The question here is which biaxial strain in the (001) plane sets the in-plane stress of Ir (fcc) to -21.676 GPa, within 2.000 GPa, and we answer it with MEAM calculations in LAMMPS 22 Jul 2025. The available settings are -3, -1.5, +1.5 and +3 %, and no others.

A first calculation at +3 % gives 16.278 GPa. The current result is too high. It is known that more stretching needs more tensile stress. The search accordingly steps to +1.5 %, where the value becomes 8.810 GPa. A straight line through the last two runs reaches the target at about -4.6 %. The nearest available setting is -3 %, and it gives -22.602 GPa. The value falls within the tolerance, and the search concludes here.